Searching crystals with the half-Heusler structure that contain silicon for a wanted minimum direct gap

To find which of 8 crystals with the half-Heusler structure that contain silicon has a minimum direct gap of 2.62 eV within 0.03 eV, we run G0W0@PBEsol calculations in VASP, one candidate at a time. We used crystal structures relaxed earlier with PBEsol.

The mean atomic mass is already known for each candidate and is listed below.

| candidate | mean atomic mass (u) |
|---|---|
| ZrPdSi | 75.24 |
| TiPtSi | 90.34 |
| HfPtSi | 133.89 |
| HfPdSi | 104.33 |
| ZrPtSi | 104.80 |
| VCoSi | 45.99 |
| TiPdSi | 60.79 |
| HfNiSi | 88.42 |

Among crystals with the half-Heusler structure that contain silicon, earlier results indicate that the mean atomic mass and the minimum direct gap tend to rise together. This is used to guide the choice.

First up is HfNiSi, which gives 1.80 eV. Too low, so a higher mean atomic mass is called for. The next choice is ZrPtSi, at 104.80 u, and it yields 2.44 eV. With the result below the target, we try HfPtSi, whose mean atomic mass of 133.89 u is higher. Its result is 2.64 eV. That settles it: this is the crystal the search set out to find.